The task here is to find, among 12 crystals that contain tellurium, a crystal whose mean nearest-neighbour distance is 2.8529 Å within 0.0200 Å. Each candidate is calculated in turn with MACE-MPA-0 in MACE.

Before the search begins, the mean atomic mass is known for all candidates. The values are listed below.

| candidate | structure | mean atomic mass (u) |
|---|---|---|
| InGe2SbTe5 | Cm | 113.3 |
| NaSbTe2 | R-3m | 100.0 |
| Ge4BiSb3Te10 | Pm | 118.9 |
| Sn8Pb2Te8SeS | Cmmm | 124.8 |
| LiInTeSe | P3m1 | 82.1 |
| SnPb2TeSe2 | Immm | 136.4 |
| Mg5CdTe6 | Pm | 83.3 |
| GeSnSb2Te2Se3 | Cm | 103.0 |
| MgCd4Te4S | Cm | 101.6 |
| Zn8Te3Se2S3 | Pm | 72.5 |
| Ge6Sn2TeSe7 | Pm | 84.6 |
| Ba3Zr2Te7 | I4/mmm | 124.0 |

Earlier results for crystals that contain tellurium show that those with a higher mean atomic mass mostly have a larger mean nearest-neighbour distance. We use this to guide the choice among the candidates.

We begin with Ba3Zr2Te7, whose mean nearest-neighbour distance comes out at 3.0298 Å.

This is too high, so the next candidate should have a lower mean atomic mass. We take GeSnSb2Te2Se3, with a mean atomic mass of 103.0 u, and obtain 2.7404 Å.

A straight line through the last two results puts the target at a mean atomic mass of about 111.2 u. Of the candidates left, InGe2SbTe5 comes nearest, at 113.3 u, and it gives 2.8164 Å.

A linear estimate based on the last two points places the target at a mean atomic mass of roughly 118.2 u. We therefore calculate Ge4BiSb3Te10, whose mean atomic mass of 118.9 u is closest, and obtain 2.8529 Å.

With this value inside the tolerance, the search is complete after four runs, and this crystal is the one sought.